This search looked for the share of N replaced by C that brought the density of TiNbN2 (P4/mmm) to 7.03 g/cm³, with a tolerance of 0.03 g/cm³, using PBEsol in VASP. Runs were possible only at the following settings: 0, 25, 50, 75 and 100 %.

Starting at 25 %, the calculated value was 6.90 g/cm³. Being too low, the first result alone did not indicate which way to move. A second run at 75 % gave 6.65 g/cm³. The last step had gone the wrong way, so the next run was made at 0 %, on the other side. It gave 7.04 g/cm³. This value was accepted as within the tolerance, which ended the search.